## Crystals of space group P4mm: matching a target density

The task is to find which of 10 crystals of space group P4mm has a density of 7.5 g/cm³, within 0.1 g/cm³. The density is calculated for one candidate at a time, with HSE06 in VASP.

Each candidate's mean atomic mass is given in the following table.

```
candidate  mean atomic mass (u)
CaTaNO2                      53
KNbO3                        36
SrNbNO2                      45
CaNbNO2                      36
BaNbNO2                      55
YSc2InN4                     44
Sc2AlInN4                    36
Ba2HfTiO6                    60
TiSnO3                       43
PbTiO3                       61
```

Among crystals of space group P4mm, a higher mean atomic mass mostly goes with a higher density. Earlier results show this. The choice of candidate follows from it.

A first calculation for SrNbNO2 gives 5.4 g/cm³. The value falls short. A higher mean atomic mass should help. PbTiO3 has 61 u and gives 7.5 g/cm³. That is the crystal looked for. No further candidates are needed.